Which biaxial strain in the (001) plane gives Rb2MgZnF6 (P4/mmm) the minimum direct gap I want

To find the biaxial strain in the (001) plane at which the minimum direct gap of Rb2MgZnF6 (P4/mmm) comes to 8.12 eV, give or take 0.01 eV, I did a series of HSE06@PBE runs in GPAW. I used structures that had already been relaxed with PBEsol. Runs are possible at -0.75, 0, +0.75 and +1.5 % and at no other settings.

The first run, at +0.75 %, gives 8.16 eV. Too high so far. With only one point the direction is unclear, so the second run is at 0 %, giving 8.21 eV. The linear estimate from the last two points is about +1.35 %. I ran the closest available setting, +1.5 %, and got 8.12 eV. The target of 8.12 eV is met within the tolerance, and the search stops.

For reference, I have collected all of these runs below in the order I ran them.

| strain (%) | minimum direct gap (eV) |
|---|---|
| 0.75 | 8.16 |
| 0 | 8.21 |
| 1.5 | 8.12 |